Which biaxial strain in the plane normal to [111] gives KMgF3 (cubic perovskite) a pressure of -2.1 GPa, allowing 0.1 GPa? The answer comes from calculations with PBE, run in the unnamed plane-wave code. Runs can only be done at +0.5, +1, +1.5, +2 and +2.5 %. Nothing in between is available.

A first run at +2 % gives a value of -1.7 GPa. We know that stretching a crystal lowers the pressure in it. With the value so far too high, the next setting to try is +2.5 %. It gives -2.1 GPa. That is close enough to the target of -2.1 GPa, so the search stops here after two runs.